This memo describes a search among 8 crystals of three elements for a crystal whose linear thermal expansion coefficient at 300 K is 11.2 ×10⁻⁶/K, within 0.2 ×10⁻⁶/K. Each candidate is calculated in turn with PET-OMAD-S in UPET 0.3.1. Earlier calculations give the Debye temperature of each candidate, as listed below.

```
candidate     structure  elastic Debye temperature (K)
PtIrSi     half-Heusler                          323.0
Ga4AsP3           P-4m2                          374.6
Y2SbP            P4/mmm                          319.8
NiAsS             P2_13                          436.2
ScAuSn     half-Heusler                          260.0
Al3GaO6              R3                          858.5
AlCuIr2          P4/mmm                          363.6
Ba3SrTe4          Pm-3m                          174.5
```

The selection is guided by a trend seen in earlier results for crystals of three elements: a higher Debye temperature mostly comes with a smaller linear thermal expansion coefficient at 300 K.

The search begins with Al3GaO6. Its linear thermal expansion coefficient at 300 K is 6.3 ×10⁻⁶/K.

The result is below the target. We therefore move to a crystal with a lower Debye temperature, namely NiAsS (436.2 K), which gives 10.0 ×10⁻⁶/K.

A linear estimate puts the target at a Debye temperature of about 299.2 K. Of the remaining crystals, Y2SbP comes closest with 319.8 K, and its calculation gives 9.7 ×10⁻⁶/K.

The result for Y2SbP moved away from the target, against the rule of thumb, so the Debye temperature does not settle the matter on its own. The search continues. Since the value is too low, the next choice is ScAuSn, with a lower Debye temperature of 260.0 K. The result is 11.2 ×10⁻⁶/K.

This crystal meets the requirement, and the search ends here.